The question is at which biaxial strain in the (0001) plane the mean nearest-neighbour distance of MgGeN2 (R3m) reaches 1.8985 Å, within 0.0020 Å. Calculations with PBE in VASP 6.6.1 answer it. Calculations are available only at -2.4, -1.2, 0, +1.2 and +2.4 %, so the answer must be chosen from these settings.

The first run, at 0 %, gives 1.9046 Å. It is known that stretching a crystal usually moves its atoms apart. The present value is too high, so the search moves to −1.2 % and obtains 1.8951 Å. With 1.8985 Å lying between the results for the adjacent settings −1.2 % and 0 %, and neither result within the tolerance, no setting qualifies. The result for −1.2 %, 1.8951 Å, is the closest. Linear interpolation suggests about −0.8 % as the setting that would reach the target.